Finding the pressure that gives LaYGa2O6 (R32) a wanted minimum direct gap

The aim is to find the pressure at which LaYGa2O6 (R32) has a minimum direct gap of 3.9 eV, to within 0.1 eV. Runs are made with PBE in VASP. Only the following settings can be run: 0, 5, 10 and 15 GPa.

Starting at 0 GPa, the value comes out as 3.5 eV.

Next run: 5 GPa, which gives 3.8 eV. It was chosen because the first run used a setting at one end of the range and gave too low a value, so all remaining candidates lie on one side.

Since this lies within the tolerance, the setting is accepted and the search ends.